This search asks at which biaxial strain in the (001) plane the band gap of AlF3 (ReO3 type) reaches 7.760 eV, within 0.020 eV. revPBE calculations in Elk answer it. The crystal structures come from an earlier relaxation with PBEsol. The data set contains runs at -3, -2, -1 and 0 % only.

A first run at -1 % returns 7.905 eV. The result exceeds the target. To learn which way to move, we add a run at 0 % and get 7.760 eV. The target, 7.760 eV, is reached within the tolerance, and the search stops.